At which strain along a shortest lattice vector under uniaxial stress does the band gap of W2Se3S (single layer) reach 1.549 eV, within 0.010 eV? Calculations with WC in SIESTA answer this. Before these calculations, each structure was relaxed with PBE. The available settings are 0, +1, +2 and +3 %. Runs at other settings are not possible.

Run 1 at 0 %: 1.625 eV.

The value from the first run, made at an end of the range, is too high. The settings left all lie on one side. The next run uses +1 % and yields 1.580 eV.

A straight line through the last two runs reaches the target at about +1.7 %. The nearest available setting, +2 %, gives 1.531 eV.

The search ends without a match: the results for +1 % and +2 %, adjacent settings, lie on either side of 1.549 eV, yet both miss the tolerance. +2 % comes closest, giving 1.531 eV. Interpolating linearly between them gives about +1.6 %.

The complete list of runs, in chronological order, is as follows.

| strain (%) | band gap (eV) |
|---|---|
| 0 | 1.625 |
| 1 | 1.580 |
| 2 | 1.531 |